Which of 13 films with (0001) faces has a surface energy of 0.58 J/m², within 0.05 J/m²? The surface energy is calculated with PET-OMAD-S in UPET 0.3.1 for one candidate at a time. For each candidate, earlier calculations give the mean nearest-neighbour distance shown in the table.

```
candidate	crystal structure	film	mean nearest-neighbour distance (Å)
RbMo3Te3(0001)	P6_3/m	4.6 Å	2.7662
Ga2O3(0001)	R-3c	4.5 Å	1.8271
YOF(0001)	R-3m	6.3 Å	2.2746
Na3Bi(0001)	P6_3/mmc	9.6 Å	3.1477
Al2O3(0001)	P3_121	5.5 Å	1.6973
Ag(0001)	P6_3/mmc	16.4 Å	2.8566
Al3Cu2(0001)	P-3m1	5.1 Å	2.5084
Rh3W(0001)	P6_3/mmc	8.8 Å	2.5565
Al2Sn(0001)	P6_222	13.0 Å	2.8754
In2S3(0001)	R-3c	8.9 Å	2.5742
Te(0001)	P3_121	9.9 Å	2.8537
Mg(0001)	R-3m	13.0 Å	3.1687
Ga2InAu2(0001)	P6_3/mmc	19.7 Å	2.6295
```

The choice is guided by earlier results for films with (0001) faces: in these, a larger mean nearest-neighbour distance mostly comes with a lower surface energy. For RbMo3Te3(0001), the first candidate, the result is 0.76 J/m². Next, because the value is too high, comes Al2Sn(0001), whose mean nearest-neighbour distance of 2.8754 Å is larger. Its result is 0.54 J/m². The crystal thus meets the target within the tolerance, and the search ended.